## Share of Si replaced by Ge as a control parameter for the lattice parameter c of SiO2 (P6_3/mmc)

Calculations with rigid-ion Morse in LAMMPS are used to find the share of Si replaced by Ge at which the lattice parameter c of SiO2 (P6_3/mmc) is 8.85 Å, within 0.03 Å. The set of settings at which runs are possible is limited to 0, 25, 50, 75 and 100 %.

At 0 %, the first calculation yields 8.56 Å. The search began at an extreme of the available settings. The value obtained there was too low, which leaves only settings on one side. Of these, 50 % is taken next and gives 8.86 Å. The target, 8.85 Å, is thus reached within the tolerance after two runs. From interpolation between the calculated points, a value of exactly 8.85 Å corresponds to about 48.3 %.